## Required pressure for a target lattice parameter c in Mg2Zn3O5 (R3m)

We need the pressure that brings the lattice parameter c of Mg2Zn3O5 (R3m) to 39.033 Å, within 0.020 Å. Runs are made with PBEsol in VASP. We can run at 0, 1.5, 3 and 4.5 GPa and at no other setting.

The first run is at 0 GPa. It gives 39.311 Å. The value so far is too high. Since pressure usually shortens the lattice parameters, the next setting is 3 GPa. It gives 39.021 Å. The run at 3 GPa gives 39.021 Å. This is within tolerance. Done in two runs. Interpolated estimate for exactly 39.033 Å: about 2.88 GPa.